**Finding a crystal with a wanted longitudinal speed of sound among crystals of four elements**

Which of 11 crystals of four elements has a longitudinal speed of sound of 5.59 km/s, within 0.09 km/s? To find out, I calculated the longitudinal speed of sound of the candidates one at a time with MACE-MPA-0 in MACE 0.3.16. The known values of mean atomic mass for the candidates are these:

\begin{tabular}{lr}
\hline
candidate & mean atomic mass (u) \\
\hline
ZnNiSeS (Cm) & 58.8 \\
SiGe2SnO8 (C2/m) & 35.0 \\
Mg2SiSnP4 (C2) & 39.9 \\
InBAsN (R3m) & 53.6 \\
Co2NiRuGe4 (Pm) & 71.0 \\
MgZn2CdO4 (P3m1) & 41.4 \\
TaSn2BiO6 (R-3) & 72.3 \\
Al8Sb3As3P2 (P3m1) & 54.2 \\
YSc2In3N6 (Cm) & 50.6 \\
Ca8Bi3PO2 (Amm2) & 72.2 \\
Ba2TaNbO6 (P4/mmm) & 64.5 \\
\hline
\end{tabular}

The search was guided by a trend seen in earlier results for crystals of four elements, namely that a higher mean atomic mass mostly comes with a lower longitudinal speed of sound.

The first calculation, for YSc2In3N6, gave 6.55 km/s.

To bring the value down, the next crystal needed a higher mean atomic mass. I took ZnNiSeS, with 58.8 u, and the result was 4.26 km/s.

From a linear estimate through the last two results, a mean atomic mass of about 54.0 u would be needed. The nearest candidate left was Al8Sb3As3P2, at 54.2 u, giving 5.58 km/s.

This result, 5.58 km/s for Al8Sb3As3P2, is within the tolerance, so the search ended after three runs.